I used SevenNet-0 in SevenNet 0.13.0 to find which of 12 crystals that contain tin reaches a transverse speed of sound of 2.1 km/s. The tolerance was 0.1 km/s, and each run covered one candidate. From earlier calculations we have the mean nearest-neighbour distance for each candidate:

\begin{tabular}{lrr}
\hline
candidate & structure & mean nearest-neighbour distance (Å) \\
\hline
ZrHfSnS6 & P3m1 & 2.67 \\
GeSn2Pb & Pmm2 & 2.78 \\
Si5Ge6Sn & Pmm2 & 2.44 \\
Zn4Sn4Sb2AsP5 & P1 & 2.47 \\
Si2Ge3Sn & Imm2 & 2.47 \\
Hf2GeSnO8 & Pmmn & 2.00 \\
Sr2Ca4GeSnO2 & Cmmm & 2.63 \\
Si7Ge3Sn2 & P3m1 & 2.43 \\
Rb2Sn2O5 & P4/mmm & 2.25 \\
Si5Ge3Sn2 & Cm & 2.45 \\
Sr2SnPbO6 & P4mm & 2.21 \\
Si3Sn3N8 & C2 & 1.81 \\
\hline
\end{tabular}

I went by a trend seen in earlier results for crystals that contain tin. Those with a larger mean nearest-neighbour distance mostly have a lower transverse speed of sound. I started with Sr2Ca4GeSnO2, which gives 2.7 km/s. The result is above the target. I moved to a crystal with a larger mean nearest-neighbour distance, GeSn2Pb with 2.78 Å. It comes out at 1.1 km/s. The last two results, on a straight line, reach the target at a mean nearest-neighbour distance near 2.69 Å. Among the candidates left, ZrHfSnS6 is nearest with 2.67 Å. It comes out at 2.1 km/s. That settles it, after three runs in total.